We searched among 13 films with (100) faces for one with an ionisation energy of 5.20 eV, within 0.10 eV, calculating the ionisation energy with PBE in Quantum ESPRESSO for one candidate at a time. Values of the band gap for all candidates are available from earlier calculations and are listed below.

| candidate | crystal structure | film | band gap (eV) |
|---|---|---|---|
| CaMgH4(100) | P2_1/m | 11.5 Å | 2.62 |
| ScAlGa2O6(100) | – | 12 Å, Sc at the surface | 3.35 |
| Ga2AsP(100) | Pmn2_1 | 5.9 Å | 1.00 |
| Sr2ZrTiO6(100) | I4/m | 8.5 Å | 2.88 |
| Si3Pb2C5(100) | C2 | 7.5 Å | 0.29 |
| AlGaO3(100) | C2/m | 11.8 Å | 3.01 |
| In5As4P(100) | I-4m2 | 8.7 Å | 0.82 |
| ZrO2(100) | – | 9 Å, Zr at the surface | 2.88 |
| CdPbTe2(100) | Pmn2_1 | 4.6 Å | 1.03 |
| Al2Ga3InN6(100) | – | 10 Å, In at the surface | 1.47 |
| YScAlN3(100) | C2/m | 9.6 Å | 0.82 |
| Al2Ga3Sb2As3(100) | I-4m2 | 4.2 Å | 1.01 |
| Zr2SiSnO8(100) | I-4m2 | 3.4 Å | 2.32 |

Earlier results for films with (100) faces link a larger band gap to a higher ionisation energy in most cases, and this tendency served as a guide in choosing among them. We began with In5As4P(100), for which the calculation yields 4.94 eV. This is below the target, so we turned to a crystal with a larger band gap, namely CdPbTe2(100) (1.03 eV), which gives 5.15 eV. This candidate is accordingly the crystal in question, which brought the search to an end.